Which of 16 crystals that contain magnesium has an elastic constant C12 of 87 GPa, within 2 GPa? We calculate the elastic constant C12 one candidate at a time with PET-OMAD-S in UPET 0.3.1.

We already have the mean nearest-neighbour distance of every candidate from earlier calculations. The table shows them.

| candidate | structure | mean nearest-neighbour distance (Å) |
|---|---|---|
| MgTi3B8 | P6/mmm | 1.950 |
| Mg3Cu3Sb4 | P-43m | 2.660 |
| MgAl2Se2S2 | I4_1md | 2.460 |
| MgAuSn | half-Heusler | 2.776 |
| MgCdGe | half-Heusler | 2.763 |
| MgZn2CdTe4 | P3m1 | 2.678 |
| MgO | rock salt | 2.109 |
| La6MgIn | P4/mmm | 3.510 |
| Mg3Cu3Bi4 | P-43m | 2.747 |
| MgScAu2 | Heusler | 2.857 |
| MgInGe | half-Heusler | 2.860 |
| SrMg2AlIn | I4mm | 2.916 |
| CaMg2AsN | P4/mmm | 2.340 |
| MgPbTeSe | R3m | 2.908 |
| MgCdS2 | P3m1 | 2.468 |
| MgCdC2O6 | R-3 | 1.472 |

Among crystals that contain magnesium, mean nearest-neighbour distance and elastic constant C12 mostly move in opposite directions: a larger mean nearest-neighbour distance tends to mean a lower elastic constant C12. This guides our choice. For SrMg2AlIn, the first candidate, the elastic constant C12 is 38 GPa. That falls short. A smaller mean nearest-neighbour distance should help, so we take MgTi3B8 with 1.950 Å. It yields 35 GPa. Against the rule of thumb, MgTi3B8 moves away from the target. The mean nearest-neighbour distance is not all that matters. Since the result is too low, the next candidate has a smaller mean nearest-neighbour distance: MgCdC2O6, at 1.472 Å, giving 87 GPa. This crystal fits, and the search is done after three runs.